# Searching crystals that contain vanadium for a chosen formation energy

This search goes through 11 crystals that contain vanadium, calculating one formation energy at a time with r2SCAN+D3(BJ) in the unnamed plane-wave code, until one comes within 0.090 eV/atom of -1.052 eV/atom. For each candidate we already have the mean nearest-neighbour distance from previous calculations:

| candidate | structure | mean nearest-neighbour distance (Å) |
|---|---|---|
| HfTiV2Si8 | Cm | 2.4688 |
| VMo3Te8 | Pm | 2.7104 |
| VMo3S8 | Imm2 | 2.3759 |
| VWMo2S8 | Imm2 | 2.3780 |
| YVO4 | I4_1/a | 1.8242 |
| V2Ga | I4/mmm | 2.5521 |
| VGeS4 | I4_1md | 2.2808 |
| V2W2Te3S5 | Cm | 2.4420 |
| V2O5 | C2/c | 1.6886 |
| VPtSe3S | P3m1 | 2.4679 |
| V2Sn | I4/mmm | 2.6267 |

The choice of candidate is guided by earlier results for crystals that contain vanadium, in which a larger mean nearest-neighbour distance mostly came with a higher formation energy.

For V2W2Te3S5, the first candidate, the calculated formation energy is -0.700 eV/atom. The value lies above the target. We therefore choose a crystal with a smaller mean nearest-neighbour distance, namely VMo3S8 (2.3759 Å), which gives -1.063 eV/atom. This crystal is the one we were looking for, so the search ends after two runs.